### The biaxial strain in the (11-20) plane required for a given volume per atom of Na2Hf3Cl8 (R3m)

The aim is to establish the biaxial strain in the (11-20) plane for which the volume per atom of Na2Hf3Cl8 (R3m) lies within 0.06 Å³ of 24.26 Å³. To this end, runs at several settings were made with MACE-MPA-0 in MACE. The available settings are restricted to 0, +1.5, +3 and +4.5 %, and no intermediate values can be computed.

The search begins at 0 %, where the value obtained is 23.90 Å³.

The value obtained so far is too low. Since stretching a crystal usually gives it more volume, the next run is made at +1.5 %, which gives 24.29 Å³. The result is thus close enough to the target, and the search is complete after two runs.